**AlN (wurtzite): finding the pressure that gives a target mean nearest-neighbour distance**

The question addressed by these PBEsol calculations in VASP is at which pressure the mean nearest-neighbour distance of AlN (wurtzite) equals 1.8614 Å, within a tolerance of 0.0030 Å. Runs can be performed at 0, 5, 10 and 20 GPa, and at no settings in between.

Starting from 0 GPa, the first result is 1.8915 Å. At this point the result is too high. It is known that pressure usually brings the atoms closer together. This points the search toward 5 GPa, where the value is 1.8766 Å. From the last two runs, a linear estimate puts the target at about 10.1 GPa. The closest setting available is 10 GPa, and there the result is 1.8630 Å. That value is close enough to the target of 1.8614 Å, and no further runs are needed.

The runs discussed above are summarized below, listed in the sequence in which they were made.

| pressure (GPa) | mean nearest-neighbour distance (Å) |
|---|---|
| 0 | 1.8915 |
| 5 | 1.8766 |
| 10 | 1.8630 |